We sought the strain along [1-100] under uniaxial stress at which the density of Ga5As2P3 (R3m) reached 4.353 g/cm³ to within 0.005 g/cm³, using GFN1-xTB calculations in tblite. Runs were possible only at -4.5, -3, -1.5 and 0 %.

At 0 %, the first result was 4.260 g/cm³. The value was too low. Since stretching a crystal usually lowers its density, the next run used −1.5 %, which gave 4.292 g/cm³. A linear estimate from the last two runs put the target near −4.4 %, so we ran at −4.5 %, the closest setting available. It gave 4.353 g/cm³. It was within the tolerance, so the search stopped there.

All runs are collected in the following table in the order they were carried out.

| strain (%) | density (g/cm³) |
|---|---|
| 0 | 4.260 |
| −1.5 | 4.292 |
| −4.5 | 4.353 |